Our task is to find, among 11 crystals that contain nitrogen, a crystal with a density of 6.891 g/cm³, within 0.300 g/cm³. Each candidate gets its own PBEsol calculation in Quantum ESPRESSO. The mean atomic mass is known for each crystal, and we list it below:

```
candidate   structure  mean atomic mass (u)
ZrHfMoN3         Imm2                    68
YScInN3          Cmmm                    48
GaIn4BN6           Cm                    52
CsCuSnN2        P-4m2                    69
Cr4FeRu3N2     I4/mmm                    60
B3AsPN           P3m1                    25
LaTaCd2N4       I-4m2                    75
Sc3MoN          Pm-3m                    49
Li4Si2PN3        Amm2                    16
BN           wurtzite                    12
Hf2VCN2          P3m1                    75
```

Among crystals that contain nitrogen, a higher mean atomic mass mostly goes with a higher density, judging by earlier results. That guides our choice here.

We start with B3AsPN, and its density comes out at 4.054 g/cm³. Too low. We move to a higher mean atomic mass and take Sc3MoN, whose mean atomic mass is 49 u. It gives 4.966 g/cm³. That is too low, so we pick a crystal with a higher mean atomic mass: Cr4FeRu3N2, at 60 u, which gives 9.150 g/cm³. The linear estimate from our last two results points to a mean atomic mass of about 54 u. We take GaIn4BN6, nearest at 52 u, and get 6.869 g/cm³. This crystal fits 6.891 g/cm³, and the search ends here after four runs.